At what biaxial strain in the (110) plane does the mean nearest-neighbour distance of Si (diamond) reach 2.372 Å, within 0.003 Å? Calculations with PBEsol in VASP answer this. The choice of setting is limited to -3, -1.5, 0, +1.5 and +3 %.

We start at 0 % and get 2.354 Å. So far the result is too low. We know that stretching a crystal usually moves its atoms apart. That points to +3 %, which gives 2.373 Å. This is within the tolerance. The search ends.